The aim is to find the share of Ga replaced by In at which GaAlN2 (Cm) has a formation energy of −0.790 eV/atom, within 0.020 eV/atom. The runs use PBE in VASP 6.6.1. The possible settings are 0, 33.3, 66.7 and 100 %. Values between them were not calculated.

At 66.7 %, the first result is −0.740 eV/atom.
The result is too high. A second run at 100 % shows the direction. It gives −0.632 eV/atom.
The last step went the wrong way. The next run is at 33.3 %, on the other side. It gives −0.822 eV/atom.
The results for 33.3 % and 66.7 % lie on either side of the target of −0.790 eV/atom. These two settings are neighbours, so no setting between them is available. Neither result is within the tolerance. The nearer one is 33.3 %, at −0.822 eV/atom. A straight line between them gives about 46 %.